The aim of this part of the work was to locate the share of S replaced by Te for which the mean nearest-neighbour distance of WMoS4 (single layer) equals 2.3878 Å within a tolerance of 0.0200 Å. The calculations were carried out with PBEsol in CP2K. Since runs are possible only at 0, 25, 50, 75 and 100 %, the answer is restricted to these values.

We began at 75 %, where the calculation yields 2.5696 Å.
This value is too high, and since a single run does not show in which direction to proceed, a second calculation was performed at 50 %, giving 2.5030 Å.
The straight line defined by the last two results crosses the target at approximately 7 %, so the next run was made at 0 %, the nearest available setting. It yields 2.3986 Å.
This is close enough to the target of 2.3878 Å to fall within the tolerance, which ended the search.